Which of 9 crystals of space group Ama2 has an effective hole mass of 1.3 mₑ, within 0.1 mₑ? To find out, I calculated the effective hole mass with PBEsol in GPAW 26.7.0 for one candidate after another. From earlier calculations I already have the band gap of every candidate. They are listed here:

| candidate | band gap (eV) |
|---|---|
| Lu2ScTaO7 | 3.30 |
| Zn2AlCuTe4 | 0.65 |
| Ga2CdS4 | 0.92 |
| In2CdS4 | 0.95 |
| MgAg2GeS4 | 0.59 |
| Mg2SiSnN4 | 0.83 |
| CsAg2Br2Cl | 2.14 |
| TaTlCu2S4 | 1.61 |
| Ga2HgS4 | 0.58 |

I chose candidates using a trend from earlier results for crystals of space group Ama2. Within this group, a larger band gap is mostly accompanied by a larger effective hole mass.

1. For the first candidate, Mg2SiSnN4, I obtained 1.1 mₑ.
2. Too low. I picked In2CdS4 next, with a larger band gap of 0.95 eV, and obtained 0.4 mₑ.
3. Here In2CdS4 went the wrong way, contrary to the rule of thumb. Clearly more than the band gap matters, and I went on from there. Since the result was too low, the next candidate needed a larger band gap. I chose CsAg2Br2Cl, with 2.14 eV, and got 1.3 mₑ.

That matches the target of 1.3 mₑ within the tolerance, which makes this crystal the one sought. The search took three runs.